The target is a change in volume per atom of -1.93 %, with a tolerance of 0.10 %, and the candidates are 11 point defects in crystals that contain selenium. Their change in volume per atom is calculated one by one with optB88-vdW in CP2K 2026.2. The distance to the site's neighbours of each candidate, known from earlier calculations, is listed in the table below.

| candidate | crystal structure | defect | mean distance to neighbours (Å) |
|---|---|---|---|
| WMo3Se3S5 | Pm | Cl-doped, cell of 24 atoms | 2.57 |
| Cd3Hg2Te3Se2 | R3m | Bi-doped, cell of 30 atoms | 2.88 |
| TaNbTe2SeS | P3m1 | P-doped, cell of 36 atoms | 2.47 |
| WMoSe3S | P3m1 | Br-doped, cell of 36 atoms | 2.68 |
| Hf2TeSeS2 | Pm | Ta-doped, cell of 24 atoms | 2.54 |
| GeSb2Te2Se2 | R3m | Cl-doped, cell of 28 atoms | 3.12 |
| PtSn2Se5S | P3m1 | I-doped, cell of 36 atoms | 2.81 |
| NbSnSe2S2 | P3m1 | Ta-doped, cell of 24 atoms | 2.58 |
| ReWMo2Se8 | Imm2 | 6.25% P | 2.43 |
| HfPtTeSe3 | Pm | 8.33% I | 2.90 |
| WSeS | P3m1 | 8.33% As | 2.56 |

For point defects in crystals that contain selenium, it is known from earlier results that the distance to the site's neighbours and the change in volume per atom mostly rise together: those with a larger distance to the site's neighbours tend to have a larger change in volume per atom. This served as a guide in choosing.

For Br-doped WMoSe3S, the first candidate, the change in volume per atom is -0.17 %. The value exceeds the target, and the search therefore moves to a smaller distance to the site's neighbours. For ReWMo2Se8 with 6.25% P, with a distance to the site's neighbours of 2.43 Å, the result is -1.93 %. With this result the search is complete: this crystal is the one that was looked for, and it took two runs to find it.